# Search for a given band gap among crystals that contain germanium

To find which of 14 crystals that contain germanium came to a band gap of 1.84 eV, within 0.09 eV, candidates were calculated singly in GPAW 26.7.0 with LDA. Before these calculations, all structures had been relaxed with PBEsol.

The candidates are listed below with their known mean atomic mass.

```
candidate,structure,mean atomic mass (u)
In2Ge2O7,C2/m,44.3
NiPdGe2,P2_1/m,77.6
BaGeO3,R-3m,51.6
Ge3N4,P31c,39.1
NaLiGe2,Imm2,43.8
MnInGe,P4/nmm,80.8
ZrGe3O8,P2/m,36.4
Rb2Ge2Br3Cl3,P-4m2,66.2
Si5Ge,Imm2,35.5
Hf3Co3SiGe2,P-62m,98.4
Hf4Co7Ge6,Im-3m,91.9
Pt3RuSi3Ge,R3,105.4
TiGeN2O,P2_1,32.9
Zn4SiGeO8,P3m1,35.0
```

The choice of candidates followed earlier results for crystals that contain germanium, in which a higher mean atomic mass mostly came with a smaller band gap.

First, Ge3N4 was taken, giving a band gap of 2.22 eV.

The result was too high, so a crystal with a higher mean atomic mass was taken next: BaGeO3, whose mean atomic mass is 51.6 u. It gave 1.84 eV.

The search ended here, since this was the crystal that had been sought.